**Searching among crystals that contain aluminium for a given shear modulus**

Among 10 crystals that contain aluminium, we seek one with a shear modulus of 45.56 GPa (within 1.00 GPa). Candidates are calculated singly, with PBE+D4 in CP2K 2026.2, until one meets this. Previous calculations provide the volume per atom of each candidate, and the table below gathers them together.

| candidate | volume per atom (Å³) |
|---|---|
| Al2SbAs (P-4m2) | 25.93 |
| Al2SbAs (R3m) | 25.97 |
| Al3AsP2 (Imm2) | 21.10 |
| Al2SeS (P-6m2) | 22.78 |
| Al2GaAs3 (P3m1) | 22.86 |
| AlP (wurtzite) | 20.28 |
| Al3AsP2 (I-4m2) | 21.11 |
| Al3BAs4 (P-43m) | 20.34 |
| AlGaTeSe (P3m1) | 27.29 |
| AlIn2Sb2P (P3m1) | 29.86 |

The choice is guided by earlier results for crystals that contain aluminium, in which those with a larger volume per atom mostly have a lower shear modulus.

The first candidate is Al2SbAs (R3m), whose shear modulus comes out as 34.87 GPa.

The result is below the target. We therefore move to a smaller volume per atom and take Al2SeS (22.78 Å³), which gives 21.47 GPa.

With Al2SeS the value moved in the wrong direction, which shows that volume per atom does not decide everything. The search continues. As the result lies below the target, the next choice is AlP, with a smaller volume per atom of 20.28 Å³. It gives 47.20 GPa.

Assuming a straight line through the last two results gives an estimated volume per atom of 20.44 Å³. Of the candidates still open, Al3BAs4, with 20.34 Å³, is closest. It gives 50.85 GPa.

Contrary to the rule of thumb, Al3BAs4 takes us further from the target. Clearly volume per atom is not the only factor, and we continue. Since the value exceeds the target, the next candidate should have a larger volume per atom. This is Al3AsP2 (I-4m2), at 21.11 Å³, which yields 46.12 GPa.

Since this agrees with 45.56 GPa, the crystal sought has been found, after five runs.